Which of the crystals of space group P3m1 that contain hydrogen has the wanted minimum direct gap

Among 8 crystals of space group P3m1 that contain hydrogen, one with a minimum direct gap of 1.365 eV is wanted. Results within 0.030 eV count as a match. The minimum direct gap comes from PBE calculations in CP2K, done for one candidate after another.

The table below shows the known mean atomic mass of each candidate.

| candidate | mean atomic mass (u) |
|---|---|
| CaGaGeH | 45.86 |
| SrGaSiH | 46.61 |
| SrAlSiH | 35.92 |
| SrAlGeH | 47.06 |
| KLaZnH6 | 27.72 |
| BaAlGeH | 59.49 |
| CaGaSiH | 34.72 |
| SrGaGeH | 57.75 |

Among crystals of space group P3m1 that contain hydrogen, a higher mean atomic mass mostly goes with a smaller minimum direct gap. This is known from earlier results. It helps us choose the next candidate.

For the first run, I chose SrGaGeH. Its calculated minimum direct gap is 0.307 eV.

Since the value is too low, the search moves to a lower mean atomic mass. The next candidate is KLaZnH6, with 27.72 u. It gives 1.751 eV.

Following a linear estimate, the target should lie at a mean atomic mass of about 35.75 u. No remaining crystal is closer to this than SrAlSiH, at 35.92 u. Its result is 1.383 eV.

The target of 1.365 eV is met within the tolerance. The search over crystals took three runs.